I searched for the biaxial strain in the (001) plane that gave Al2Ru (Fddd) a minimum direct gap of 1.77 eV within 0.01 eV, calculating each setting with HSE06 in the unnamed plane-wave code. The calculations could only be run at -2, -1, 0, +1 and +2 %.

At 0 %, the first result was 1.74 eV. This was too low. With only one result I could not tell which way to move, so the second run was at +1 %, giving 1.71 eV. A linear estimate from the previous two points gave about -1.0 %. I ran the nearest available setting, -1 %, which gave 1.77 eV. That was within the tolerance of the target, so the search stopped there.

All runs mentioned so far are collected below in the order they were carried out.

```
strain (%)	minimum direct gap (eV)
0	1.74
1	1.71
-1	1.77
```